**Finding the strain along [0001] under uniaxial stress that gives SiGe (P-3m1) a target mean nearest-neighbour distance**

This entry searches for the strain along [0001] under uniaxial stress at which SiGe (P-3m1) has a mean nearest-neighbour distance of 2.404 Å, within 0.001 Å. All runs use PBEsol in Quantum ESPRESSO 7.5. Runs are available only at 0, +1.2, +2.4 and +3.6 %.

At 0 %, the first run gives 2.393 Å. So far the value is too low. The search moves to +2.4 % because stretching a crystal usually moves its atoms apart. Result: 2.404 Å. That is close enough to 2.404 Å. Search done after two runs.